The question addressed by these PBEsol calculations in GPAW is at which shear strain between [001] and [110] the mean nearest-neighbour distance of Ca3SnO (Pm-3m) equals 2.584 Å, within a tolerance of 0.001 Å. Runs can be performed at 0, +2.25, +4.5 and +6.75 %, and at no settings in between.

At 0 %, the first calculation gives a value of 2.589 Å. The opening run sat at one end of the available settings, and the value it produced was too high. The remaining candidates all lie on one side, so +4.5 % comes next. Its result is 2.579 Å. From the last two runs, a linear estimate puts the target at about +2.2 %. The closest setting available is +2.25 %, and there the result is 2.584 Å. That value is close enough to the target of 2.584 Å, and no further runs are needed.